Problem: among 11 crystals of space group Pmn2_1 that contain oxygen, find one with a density within 0.100 g/cm³ of 6.828 g/cm³. Method: r2SCAN, in VASP, calculating one candidate after another.

To guide the search, we use the mean atomic mass of each candidate, which is already available:

| candidate | mean atomic mass (u) |
|---|---|
| YTi2AuO6 | 48 |
| TiNbO4 | 34 |
| LiYTi2O6 | 29 |
| GaHO2 | 26 |
| SnSiO4 | 35 |
| Cs3KP2O6F2 | 45 |
| HfWO5 | 63 |
| InHO2 | 37 |
| HgSO4 | 49 |
| LaSc2AlO6 | 35 |
| AlHO2 | 15 |

Earlier calculations on crystals of space group Pmn2_1 that contain oxygen show that the density mostly increases with the mean atomic mass. This rule, which we apply only to crystals of space group Pmn2_1 that contain oxygen, guides the choice.

Starting with Cs3KP2O6F2, we find a density of 3.839 g/cm³. The result is below the target. The next candidate should have a higher mean atomic mass, so we take HfWO5 (63 u) and obtain 7.388 g/cm³. This is too high, so we turn to a crystal with a lower mean atomic mass: HgSO4, with 49 u. It gives 6.389 g/cm³. Let us take stock. The rule behind the search, applied to the results we have, says the wanted crystal should have a mean atomic mass from 49 u to 63 u. Checking the untried candidates shows that none has a value there. The search therefore finishes without a match, and the closest result is still HgSO4's, at 6.389 g/cm³.